How the share of Se replaced by S sets the film height of Ga2TeSe (single layer)

This section asks which share of Se replaced by S gives Ga2TeSe (single layer) a film height of 5.274 Å, within 0.006 Å. Each run is an LDA calculation in SIESTA. We can run calculations at 0, 33.3, 66.7 and 100 %, and at no other settings.

We start at 33.3 %, which gives 5.160 Å.

That falls short of the target, but with one point we cannot say which way to move. A run at 0 % gives 5.273 Å. This is close enough to the target of 5.274 Å, within the tolerance, and the search ends after two runs.